Finding the biaxial strain in the (001) plane that gives Mn2AsP (Pmc2_1) a chosen strain normal to the plane

The biaxial strain in the (001) plane is adjusted until the strain normal to the plane of Mn2AsP (Pmc2_1) lies within 0.09 % of -0.65 %. Each run uses PBE as implemented in VASP 6.6.1. Each calculation must use one of the settings -1.5, -0.75, +0.75 and +1.5 %. Settings outside this list are not available.

A first calculation is made at +1.5 %. It yields -0.92 %. It is known that a crystal that is stretched in a plane usually gets thinner across it. With the current value too low, this fixes the side on which the next setting lies. The run at +0.75 % gave -0.47 %. Between the neighbouring settings +0.75 % and +1.5 %, the result passes the target of -0.65 %. Neither of the two results is close enough to count. The closest is the one for +0.75 %, at -0.47 %. The target would be reached at about +1.05 % if the result varied linearly between them.